The question was at which pressure the volume per atom of Ni3Cu3Sn2 (R-3m) reaches 13.582 Å³, within 0.070 Å³. We answered it with PBE calculations in VASP. Calculations could be set up at 0, 4, 8 and 16 GPa and at no other settings.

A first run was made at 0 GPa and gave 13.752 Å³.
Because pressure lowers the volume per atom and the last result was too high, the next setting followed directly: 8 GPa. Its run gave 13.061 Å³.
The results at 0 GPa and 8 GPa bracketed the target. A run at 4 GPa, in between, gave 13.380 Å³.
Neither 0 GPa nor 4 GPa gave a result within the tolerance, although 13.582 Å³ lay between their results and no setting exists between them. The nearer one was 0 GPa, at 13.752 Å³. Interpolating linearly gave roughly 1.8 GPa for the target.